Which thickness of a film with (11-20) faces gives LiGaTe2 (R3m) an electron affinity of 4.66 eV, within 0.02 eV? We address this with PBE calculations in the unnamed plane-wave code. Calculations are available only at 6.6, 11, 15.4 and 19.8 Å.

The initial setting is 11 Å. It yields 4.53 eV. This is below the target. We probe a second setting, 15.4 Å, to find the trend. The result is 4.67 eV. With this result inside the tolerance, the search stops.